The work function is to be calculated, candidate by candidate, for 12 films that contain gallium until one matches 4.863 eV within 0.040 eV. All runs use PBEsol in VASP 6.6.1.

Below, each candidate is given with its mean nearest-neighbour distance from prior calculations.

```
candidate            crystal structure                     film  mean nearest-neighbour distance (Å)
Sc3Ta3Zn2AlGa3(110)                  –   7 Å, Zn at the surface                                2.714
AlGa2Sb3(010)                     Imm2                    6.5 Å                                2.652
Sc5Ga6In9(111)                       –  13 Å, Ga at the surface                                3.022
Ga2Pb3Bi5(110)                       –  12 Å, Ga at the surface                                3.270
MgGaIn(010)                          –   9 Å, Ga at the surface                                2.815
AlGaRu2(110)                    P4/mmm                    8.4 Å                                2.559
Zr2GaBi(010)                      Amm2                    5.9 Å                                2.793
Ga3Sb2P(100)                      Imm2                    6.2 Å                                2.448
Li2GaPTe(110)                   P4/mmm                    7.6 Å                                2.523
Ti3Al2Ga(100)                        –   8 Å, Al at the surface                                2.748
VGaSb(0001)                     P3_112                    4.6 Å                                2.514
GaPt2Sb(100)                    Pmn2_1                    7.6 Å                                2.506
```

Guided by earlier results for films that contain gallium, in which the work function is mostly smaller where the mean nearest-neighbour distance is larger, the search proceeds accordingly.

First, Zr2GaBi(010) is calculated, yielding 3.870 eV. The value is too low. Next comes Ga3Sb2P(100), with a smaller mean nearest-neighbour distance of 2.448 Å, giving 4.859 eV. This is the crystal sought, and the search ends after two runs.